# Which isotropic strain gives InN (wurtzite) the wanted volume per atom

I looked for the isotropic strain that brings the volume per atom of InN (wurtzite) to 13.5 Å³, within 0.1 Å³, using PBE in the unnamed code and trying one setting after another. Bear in mind that the calculations can be set up at -5.62, -4.52, -2.54, -1.99, -1.1 and 0 % and at no other settings.

At 0 %, the first calculation came out at 16.1 Å³. The value so far was too high, and since a stretched lattice has more volume per atom, the next setting had to lie on the side that corrects this. I chose -1.1 %, which gave 15.5 Å³. A straight line through the last two runs reaches the target at about -4.77 %, and the nearest setting available is -4.52 %, which gave 14.0 Å³. A linear estimate from the last two runs gives roughly -5.66 %, and since -5.62 % is the nearest available setting, I ran that and obtained 13.5 Å³. Since this lies within the tolerance, the search was complete after four runs.